**Finding the strain along [001] under uniaxial stress that sets the density of CoRu (Cm)**

Target: a density of 11.012 g/cm³ for CoRu (Cm), within 0.010 g/cm³. Setting: strain along [001] under uniaxial stress. Method: PET-OMat-S in UPET. Calculations are available only at -4.5, -3, -1.5 and 0 %.

We start at 0 %. This gives 10.829 g/cm³.

So far the value is too low. The next setting is -1.5 %, chosen because stretching a crystal usually lowers its density. It gives 10.922 g/cm³.

Drawing a straight line through the last two results points to about -3.0 %. At the nearest setting, -3 %, the result is 11.017 g/cm³.

The tolerance is met, and the search ends here.